Among 12 crystals with the Heusler structure that contain silicon, one with a formation energy of 0.14 eV/atom to within 0.02 eV/atom is sought. Candidates are calculated one after another, using PBEsol in GPAW.

For each candidate, the mean nearest-neighbour distance from earlier calculations is given in the following table.

```
candidate  mean nearest-neighbour distance (Å)
MnFe2Si                                   2.40
AlFe2Si                                   2.41
MnNi2Si                                   2.44
Ru2ReSi                                   2.60
MnAg2Si                                   2.72
MnRu2Si                                   2.54
FeRu2Si                                   2.53
MgCo2Si                                   2.45
Ni2ReSi                                   2.49
VNi2Si                                    2.45
Co2ReSi                                   2.48
Co2MoSi                                   2.49
```

Earlier results for crystals with the Heusler structure that contain silicon show that those with a larger mean nearest-neighbour distance mostly have a higher formation energy. This guides the choice of candidates.

Starting with MnAg2Si, the calculated formation energy is 0.29 eV/atom. The result is too high. The next candidate therefore has a smaller mean nearest-neighbour distance: Ru2ReSi, at 2.60 Å, which gives 0.13 eV/atom. With this result the target of 0.14 eV/atom is met within the tolerance, and the search among the crystals ends here.